Which of 8 crystals of space group Imm2 has a formation energy of −0.911 eV/atom, within 0.040 eV/atom? The formation energy is calculated for one candidate at a time, with PET-MAD-S 1.6+D3(BJ) in UPET 0.3.1.

Each candidate's mean atomic mass is known in advance. It is given below.

| candidate | mean atomic mass (u) |
|---|---|
| Y2Sc3In2N7 | 45.74 |
| Al4GaAs5 | 55.23 |
| YSc2In2N5 | 47.85 |
| MgCd4Se4S | 82.19 |
| Zn4HgTe5 | 110.01 |
| Y2Sc3Al2N7 | 33.19 |
| ZrHfGa2P4F2 | 57.11 |
| Y2Sc3Ga2N7 | 39.30 |

Earlier results for crystals of space group Imm2 help here. In these, the formation energy is mostly higher when the mean atomic mass is higher. The calculation for Y2Sc3Al2N7 comes first. It gives a formation energy of −1.859 eV/atom. Too low. Next is ZrHfGa2P4F2, whose mean atomic mass is higher (57.11 u). The result is −1.137 eV/atom. This is too low, so we need a higher mean atomic mass. MgCd4Se4S has 82.19 u. Its result is −0.919 eV/atom. This crystal fits. The search stops here.